Question: at which share of Nb replaced by W does the shear modulus of Nb (bcc) reach 28.97 GPa, within 6.00 GPa? Calculations with PET-MAD-S 1.6 in UPET answer it. Runs are available only at 0, 25, 50, 75 and 100 %.

The first run is at 100 %. It gives 125.76 GPa. The first run used the setting at the end of the range, and its value was too high. Only settings on one side remain. The next run uses 50 % and gives 57.45 GPa.

A linear estimate from the last two runs puts the target at about 29 %. The next run is at 25 %, the nearest setting. Result: 28.82 GPa. This is within the tolerance. The search ends.